## Searching crystals of space group R3 for a wanted band gap

The aim is to find, among 12 crystals of space group R3, a crystal whose band gap is 3.51 eV within 0.10 eV. We calculate one candidate after another, using HSE06@PBE in GPAW. The geometries were not relaxed in this step, but earlier with PBEsol.

The mean atomic mass of each candidate is already known and is listed below.

| candidate | mean atomic mass (u) |
|---|---|
| TaNbAg2O6 | 58.56 |
| LuAlGa2S6 | 53.38 |
| Mg5CdO6 | 27.49 |
| AlGa4InAs6 | 72.52 |
| Li7BiO6 | 25.25 |
| Os4Si3Ge | 114.73 |
| KHgAs3O6 | 50.95 |
| Al2Te3 | 87.35 |
| AlIn3S6 | 56.38 |
| LuGa2InO6 | 52.52 |
| Nb2SnO6 | 44.50 |
| Ga3InO6 | 42.00 |

To choose the next candidate, we rely on a trend seen in earlier results for crystals of space group R3: a higher mean atomic mass mostly comes with a smaller band gap.

For the first candidate, AlGa4InAs6, the calculation gives 1.07 eV.

Too low, so we move to a lower mean atomic mass and try Li7BiO6 (25.25 u). Its result is 3.78 eV.

The straight line through the last two results meets the target at a mean atomic mass of about 29.96 u, so Mg5CdO6, with 27.49 u, comes next. It gives 3.87 eV.

With Mg5CdO6, the result went away from the target, contrary to the rule of thumb. Clearly the mean atomic mass is not the whole story, but we continue. To bring the result down, we choose Nb2SnO6, whose mean atomic mass is higher at 44.50 u. The calculation gives 3.58 eV.

This is the crystal we were looking for, and the search ends here.